# Determination of the biaxial strain in the (001) plane at which Nb3Sn (Pm-3n) attains a specified volume per atom

A value of the biaxial strain in the (001) plane is sought for which Nb3Sn (Pm-3n) has a volume per atom of 18.175 Å³, within 0.010 Å³. The volume per atom is calculated with PBEsol using the unnamed code. The available settings are restricted to 0, +0.5, +1 and +1.5 %.

Starting at +0.5 %, the calculation yields 18.212 Å³. Because stretching a crystal usually gives it more volume, a value that is too high indicates on which side the search should continue. Accordingly, 0 % is tried next, and 18.179 Å³ is obtained. Agreement with the target within the tolerance is reached, and the search is closed, two runs having been made.